At what share of W replaced by Ti does the density of states near the Fermi level of W (Pm-3n) come to 0.485 states/eV per atom, within 0.010 states/eV per atom? Calculations with r2SCAN in VASP 6.6.1 answer this. The available settings are limited to 0, 3.12, 6.25 and 12.5 %.

At 0 %, the first calculation yields 0.380 states/eV per atom.
The first run already used a setting at one end of the range, and its result came out too low. That leaves only the settings on one side, so the next run uses 6.25 %, which gives 0.492 states/eV per atom.
The result falls within the tolerance, so the search is finished after two runs.